The task is to find, among 9 crystals that contain magnesium, one with a refractive index at 589 nm with excitons of 1.87, give or take 0.02. Each candidate is calculated in turn with G0W0+BSE in VASP 6.6.1. The crystal structures were relaxed beforehand with r2SCAN. Previous work has computed the energy of the first bright exciton for each candidate. The table collects these values.

| candidate | first bright exciton (eV) |
|---|---|
| MgTiO3 (R3c) | 5.15 |
| MgO (P4_2/mnm) | 5.32 |
| CaMgC2O6 (R-3) | 6.91 |
| MgV2O6 (C2/m) | 2.94 |
| MgTa2O6 (C2/m) | 5.27 |
| MgO (R-3m) | 6.18 |
| MgO (rock salt) | 7.34 |
| Ca2MgO3 (P-3m1) | 6.34 |
| MgF2 (rutile) | 10.12 |

In earlier results for crystals that contain magnesium, those with a higher energy of the first bright exciton mostly had a lower refractive index at 589 nm with excitons. This rule shapes which candidate comes next.

First up is MgO (rock salt), with a result of 1.75. The result falls short. We turn to a crystal with a lower energy of the first bright exciton: Ca2MgO3, at 6.34 eV. Its result is 1.87. That makes this crystal the answer. It took two runs to find it.